**Which of the crystals of space group P3m1 has the wanted minimum optical phonon frequency**

We seek, among 9 crystals of space group P3m1, one with a minimum optical phonon frequency of 34.75 cm⁻¹ (tolerance 3.00 cm⁻¹). Candidates are calculated one by one with MACE-MPA-0 in MACE 0.3.16.

For reference, earlier calculations provide the bulk modulus of every candidate:

```
candidate     bulk modulus (GPa)
Zr2NbAl3N6                 226.6
HfNbCN                     269.4
CoNiRu2                    229.0
Co5Ni2Si2Ge2               181.2
ZrTiCrN3                   242.1
NiCuRu2                    209.6
GeSnPbC                     61.4
Cd3Hg3SeS5                  47.8
CoCuRu                     194.7
```

Earlier results for crystals of space group P3m1 show that those with a higher bulk modulus mostly have a higher minimum optical phonon frequency. This guides the choice.

The calculation for CoCuRu, taken first, gives 105.48 cm⁻¹.

The value is too high. Moving to a lower bulk modulus, Cd3Hg3SeS5 (47.8 GPa) gives 16.73 cm⁻¹.

From the last two results, a straight line places the target at about 77.6 GPa in bulk modulus. We take GeSnPbC (61.4 GPa) and obtain 33.89 cm⁻¹.

This crystal therefore meets the requirement, which ends the search.